Using GFN1-xTB in tblite 0.8.0, the biaxial strain in the (100) plane is varied until the density of GaAlAs2 (Cm) lies within 0.01 g/cm³ of 4.49 g/cm³. Runs are possible at -1.6, -0.8, 0, +0.8 and +1.6 % only, so the answer has to be one of these settings.

The search begins at -1.6 %, with a result of 4.60 g/cm³.
The value so far is too high. Since stretching a crystal usually lowers its density, the next setting is 0 %, which gives 4.49 g/cm³.
This is within the tolerance, and the search ends after two runs.